# How I found the strain along [010] under uniaxial stress for a chosen density in Zr3Hf2VN6 (C2)

At what strain along [010] under uniaxial stress does Zr3Hf2VN6 (C2) reach a density of 9.407 g/cm³, within 0.010 g/cm³? I worked it out with PBEsol calculations in the unnamed plane-wave code. Runs are only possible at -3, -1.5, 0, +1.5 and +3 %, so I'll stick to those.

First I tried +3 %. That gives 9.347 g/cm³. So far the value is too low. We know that stretching a crystal usually lowers its density, so the next setting I tried was +1.5 %. It gave 9.409 g/cm³. That falls inside the tolerance, and the search took two runs in total.